This page records a search among 16 crystals of space group Pm-3m for a heat capacity at 300 K of 24.6 J/(K·mol of atoms), within 0.3 J/(K·mol of atoms). Each candidate is calculated in turn with PBEsol in VASP.

Values of mean nearest-neighbour distance, known for each candidate from previous calculations, are summarised in the following table.

```
candidate  mean nearest-neighbour distance (Å)
Lu3PbC                                  2.5546
Ti3InC                                  2.2738
Ti3InN4                                 2.1691
Ti4CN3                                  2.1132
Cs3RbI4                                 3.7872
K3IO                                    2.8524
Y4SbP3                                  2.8737
Ba3SrS4                                 3.1277
Ti3AlN4                                 2.0906
Zr4CN3                                  2.2915
Sc4Sb3P                                 2.8440
BaSr3Te4                                3.3545
ScRh3B                                  2.2047
La3PbTe4                                3.2123
Sc3SnC                                  2.4280
Ti3AlB                                  2.2909
```

Among crystals of space group Pm-3m, a larger mean nearest-neighbour distance has mostly been found together with a higher heat capacity at 300 K in earlier results. The choice of the next candidate was guided by this.

The first candidate is BaSr3Te4, for which 25.0 J/(K·mol of atoms) is obtained.

Since the value is too high, a smaller mean nearest-neighbour distance is looked for. Ba3SrS4 (3.1277 Å) is chosen and gives 24.4 J/(K·mol of atoms).

The target of 24.6 J/(K·mol of atoms) is met within the tolerance, so this crystal is the one that was looked for.